The question is at which share of B replaced by Al the lattice parameter a of BAs (zinc blende) reaches 4.7615 Å, within 0.0500 Å. I answer it with PBEsol calculations in VASP 6.6.1. Keep in mind that the setup allows 0, 25, 75 and 100 % and nothing else.

The first result, at 75 %, is 5.4645 Å. Too high so far, and one point does not show which way to move. A second run at 100 % gives 5.6818 Å. Wrong direction, so 25 %, on the other side, is next. It gives 5.0285 Å. The value moves toward the target without reaching it, so I go on to 0 % and get 4.7777 Å. That is within the tolerance, and the search stops here.